## Search over pressure for a target mean nearest-neighbour distance in MgS (rock salt)

For MgS (rock salt), we searched for the pressure at which the mean nearest-neighbour distance equals 2.540 Å to within 0.006 Å, using PBEsol as implemented in VASP 6.6.1. Runs could be performed only at 0, 5, 10 and 15 GPa.

The first run, at 0 GPa, gives 2.589 Å. At this point the value is too high. It is known that pressure usually brings the atoms closer together. Following this, we chose 5 GPa, which gives 2.541 Å. This is within the tolerance, so the search is complete.